Matching a prescribed electron affinity within a set of films with (010) faces

Among 11 films with (010) faces, we search for one with an electron affinity of 1.40 eV within 0.07 eV. Candidates are computed one by one using PBE0@PBE in GPAW 26.7.0. Before the present calculations, each structure was relaxed with PBEsol. Previously calculated values of the band gap for all candidates are collected in the table that follows.

| candidate | crystal structure | film | band gap (eV) |
|---|---|---|---|
| SiGe(010) | Cm | 3.9 Å, H-capped | 3.490 |
| YIn2N3(010) | Immm | 9.6 Å | 1.964 |
| Al2GaIn3As3P3(010) | Cm | 12.3 Å | 2.422 |
| Al4AsP3(010) | Cm | 9.8 Å | 2.237 |
| Al5InN6(010) | C2/m | 13.3 Å | 2.142 |
| Ga3AsP2(010) | Cm | 11.7 Å | 2.339 |
| Al2GaIn3N6(010) | Cm | 5.0 Å | 2.262 |
| ZnCdSe2(010) | Cm | 6.2 Å | 3.525 |
| ZrHfO4(010) | Pmmn | 3.6 Å | 6.234 |
| Ga3InP4(010) | Cm | 3.9 Å | 3.218 |
| Zn2Cd2TeSe3(010) | Cm | 6.3 Å | 3.351 |

The choice of candidates relies on a trend from earlier results for films with (010) faces: a larger band gap mostly goes with a smaller electron affinity.

First in line is Zn2Cd2TeSe3(010), with an electron affinity of 3.19 eV. Next is ZnCdSe2(010), whose band gap of 3.525 eV is larger. Its result is 3.28 eV. With ZnCdSe2(010), the rule of thumb based on band gap fails, and the result moves away from the target. The search continues. A larger band gap is needed, and ZrHfO4(010) (6.234 eV) is calculated next, returning 1.41 eV. The result matches the target of 1.40 eV, so this crystal is the one sought.